Which of 10 crystals of 5 elements has a band gap of 1.893 eV within 0.060 eV? Candidates calculated in turn with HSE06@PBE using GPAW. Geometry from a prior relaxation with PBE+D3(BJ).

Mean atomic mass of each candidate, already known:

\begin{tabular}{lr}
\hline
candidate & mean atomic mass (u) \\
\hline
Bi2Sb2TeSe4S (Pm) & 113.70 \\
AlGaInSe2S (Cm) & 66.92 \\
SbAsSeSI2 (Pm) & 93.59 \\
AlGa3In4Se5S3 (Pm) & 74.15 \\
KYTaBiO6 (P4mm) & 61.39 \\
BiSbTeSeS (P2/m) & 113.87 \\
Al3GaIn4Se5S3 (Pm) & 68.81 \\
Al2Ga4Tl6Se9S3 (Cm) & 98.59 \\
GeSnBi3SbTe8 (Cm) & 140.06 \\
Al4Ga2Tl6Se9S3 (Cm) & 95.02 \\
\hline
\end{tabular}

The choice of candidates relies on earlier results for crystals of 5 elements, in which a higher mean atomic mass has mostly come with a smaller band gap.

1. Start with AlGa3In4Se5S3: 1.442 eV.
2. To bring the result up, KYTaBiO6 is calculated next, with a lower mean atomic mass of 61.39 u. It gives 3.150 eV.
3. From the last two results, linearly, target at mean atomic mass ≈ 70.78 u. Al3GaIn4Se5S3 comes closest with 68.81 u and gives 1.729 eV.
4. Linear estimate puts the mean atomic mass at about 67.95 u, so AlGaInSe2S (66.92 u) is next. It gives 1.899 eV.

This crystal fits. No further candidates checked.